# CsBr (CsCl type): the lattice parameter a as a function of the share of Br replaced by I

The task is to determine the share of Br replaced by I that brings the lattice parameter a of CsBr (CsCl type) to 4.234 Å ± 0.010 Å, by calculations with PET-OMAD-S in UPET. Runs can be performed at 0, 25, 50, 75 and 100 % and at no other settings.

Starting at 25 %, the calculation returns 4.315 Å. The result lies above the target. To learn which way to move, a second run is made at 50 %. It gives 4.383 Å. The result went the wrong way, so the next setting, 0 %, lies on the other side. It gives 4.238 Å. This is within the tolerance, and the search ends.

The following table summarises each run in turn, from first to last.

```json
[
  {"share replaced (%)": 25, "a (Å)": 4.315},
  {"share replaced (%)": 50, "a (Å)": 4.383},
  {"share replaced (%)": 0, "a (Å)": 4.238}
]
```